For SiO2 (rutile), the pressure is varied until the minimum direct gap equals 5.08 eV within 0.03 eV. Each run is a PW91 calculation in PySCF 2.15.1. The geometries used here come from an earlier relaxation with PBE. Calculations can be carried out for 0, 3, 6, 9 and 12 GPa only, and at no other setting.

At 0 GPa, the first result is 4.99 eV. Result of the first run, made at an extreme setting: too low. This leaves settings on one side only. 6 GPa is run next and gives 5.30 eV.

A straight line through the last two runs reaches the target at about 1.7 GPa. The nearest available setting is 3 GPa, which gives 5.15 eV. The results for the adjacent settings 0 GPa and 3 GPa enclose 5.08 eV, yet each lies outside the tolerance. The closest result belongs to 3 GPa and amounts to 5.15 eV. Joining the two results by a straight line gives an estimate of about 1.7 GPa for the target.